The task is to find the pressure at which CuPd (CsCl type) has a mean nearest-neighbour distance of 2.5236 Å, to within 0.0030 Å. The answer is sought through LDA calculations in GPAW 26.7.0. The available runs are limited to the settings 0, 4, 8, 12 and 16 GPa.

A first run at 0 GPa gives 2.5412 Å.

The search has so far produced a value that is too high. Because pressure usually brings the atoms closer together, it proceeds to 4 GPa, where the result is 2.5253 Å.

That result lies within the tolerance, and the search is complete.